## Tuning the formation energy of AgAu2Pt3 (Amm2) by share of Pt replaced by Pd

This section determines the share of Pt replaced by Pd for which AgAu2Pt3 (Amm2) has a formation energy of -0.0192 eV/atom, with a tolerance of 0.0030 eV/atom. The calculations were done with UPET 0.3.1 at the PET-OMat-S level. Settings other than 0, 33.3, 66.7 and 100 % cannot be run.

Run 1 at 0 % gives 0.0006 eV/atom. Run 1 was made at an extreme setting. Its result exceeds the target, which leaves the settings on one side as the only candidates. 66.7 % follows and yields -0.0466 eV/atom. A straight line through the last two runs reaches the target at about 28 %. The nearest available setting is 33.3 %, which gives -0.0180 eV/atom. This meets the target of -0.0192 eV/atom within the tolerance, and the search stops here.